### A target density in crystals that contain selenium

Which of these 11 crystals that contain selenium has a density of 7.16 g/cm³, within 0.10 g/cm³? We'll check them one by one, using PBE in GPAW.

The table lists the mean atomic mass for each candidate. We have those numbers already.

| candidate | mean atomic mass (u) |
|---|---|
| RbTeSeO6 (Imma) | 43 |
| MgZnSe2 (Pmc2_1) | 62 |
| Ag6SeC (P-6m2) | 92 |
| GaGeBiSe4 (I-4m2) | 95 |
| HgPbSe2 (P-4m2) | 141 |
| Pb8Se5S3 (C2/m) | 134 |
| ZrHf2Se6 (P-3m1) | 102 |
| Mg2PbSe3 (P-3m1) | 82 |
| Sn2SeS (R-3m) | 87 |
| Ge3SeS2 (P-3m1) | 60 |
| In2CdSe4 (I-4m2) | 94 |

We look at earlier results for crystals that contain selenium. Those with a higher mean atomic mass mostly show a higher density. So we choose with that in mind.

Start with Pb8Se5S3. It comes out at 7.74 g/cm³. That's above the target. We go for a lower mean atomic mass: ZrHf2Se6, with 102 u. Result: 7.22 g/cm³. This crystal fits. The search ends here.